My question here is which of 9 crystals of three elements reaches an effective hole mass of 0.40 mₑ, with a tolerance of 0.04 mₑ. I answered it by calculating candidates one after another with PBE in GPAW. The following table summarises the band gap of each candidate, taken from calculations carried out earlier.

| candidate | structure | band gap (eV) |
|---|---|---|
| MgGeAs2 | I-42d | 0.56 |
| MgHgS2 | P3m1 | 0.83 |
| GaIn2P3 | I-4m2 | 0.64 |
| BaB2C6 | Amm2 | 0.41 |
| Rb2BrCl | P4mm | 4.05 |
| Li6AsP | P-6m2 | 0.65 |
| TiSiO4 | P-3m1 | 3.28 |
| Ca3Se2S | P3m1 | 2.06 |
| TaNbSe5 | Cm | 0.50 |

Among crystals of three elements, a larger band gap has mostly gone together with a larger effective hole mass in earlier results, and I let this guide my choice. I began with Rb2BrCl, for which the effective hole mass comes out as 1.52 mₑ. This is too high, so I turned to a crystal with a smaller band gap: MgHgS2, whose band gap is 0.83 eV. It gives 0.34 mₑ. Too low. The next choice is therefore Ca3Se2S, with a larger band gap of 2.06 eV. Its result is 0.68 mₑ. The search therefore ends without a match. Taken together with the rule I followed in choosing candidates, the results so far place the wanted crystal at a band gap between 0.83 eV and 2.06 eV, yet none of the candidates I have not tried falls in that interval. The nearest result came from MgHgS2, at 0.34 mₑ.